## Finding the pressure that gives ZrAg (P4/nmm) a chosen lattice parameter c

For ZrAg (P4/nmm), the task is to locate the pressure that gives a lattice parameter c of 6.457 Å, with a tolerance of 0.009 Å. The runs are done with optB88-vdW in SIESTA. We cannot choose the setting freely, because runs are possible only at 0, 3, 6, 9 and 12 GPa.

At 9 GPa, the starting point, the result is 6.491 Å. As pressure usually shortens the lattice parameters, and the present value is too high, the search moves towards 12 GPa. With this setting we obtain 6.456 Å. The result therefore meets the target of 6.457 Å within the tolerance, and we end the search. Interpolating between the calculated points gives about 11.91 GPa as the setting for exactly 6.457 Å.